Goal: a volume per atom of 16.8 Å³ for Si (diamond), within 0.2 Å³, by varying the pressure. All runs use PBEsol in the unnamed plane-wave code. Calculations can be run at -2, -1, 0, 0.9, 2.1, 4.5, 9, 15, 22.5 and 30 GPa and at no other settings.

A first run at 0 GPa yields 20.1 Å³. So far the value is too high. Given that pressure lowers the volume per atom, 0.9 GPa is run next and produces 19.9 Å³.

The linear estimate from the last two runs is about 14.85 GPa. The next run uses the nearest available setting, 15 GPa, and gives 17.7 Å³. Drawing a straight line through the last two runs puts the target at about 20.77 GPa. The run at 22.5 GPa, nearest to it, gives 16.9 Å³. That is close enough to 16.8 Å³, and no further runs are made.